### SnTe (rock salt): the volume per atom that gives the wanted pressure

Calculations with RPBE in the unnamed plane-wave code are used to find the volume per atom at which SnTe (rock salt) has a pressure of 3.2 GPa, to within 0.4 GPa. Calculations are available for 29.403, 30.03, 30.655, 31.45, 32.765, 34.085, 34.813 and 35.495 Å³ only.

At 32.765 Å³, the first run yields 1.6 GPa.

The result is too low, and a smaller volume means a higher pressure. The next setting is therefore 30.655 Å³, for which 4.7 GPa is obtained.

From the last two runs, a straight line suggests about 31.68 Å³. The closest setting available is 31.45 Å³, which yields 3.4 GPa.

The target of 3.2 GPa is met within the tolerance, and the search is stopped.